For ZrHfSn2S8 (Pm), we seek the biaxial strain in the (001) plane at which the in-plane stress comes to -1.04 GPa within 0.20 GPa, using PBE+D3(BJ) calculations in the unnamed plane-wave code. Calculations are available only at -2, -1, +1 and +2 %, so the answer must be chosen from these settings.

The search begins at +1 % with a value of 0.88 GPa. Because more stretching needs more tensile stress, a value that is too high calls for a move to -1 %. That setting gives -0.96 GPa. With this result inside the tolerance, the search stops.